The target is a minimum direct gap of 3.92 eV for HfO2 (fluorite), within 0.01 eV. To find the pressure that gives it, runs with RPBE in Elk were made. The crystal structures were relaxed with PBE before these calculations. Only the following settings are available for the runs: 0, 4, 8 and 12 GPa.

The search begins at 12 GPa, which gives 3.99 eV. Because the opening run already used the outermost setting and came out too high, the search could move in one direction only. The next run used 4 GPa, with the result 3.92 eV. That is close enough to 3.92 eV, so the search stops after two runs.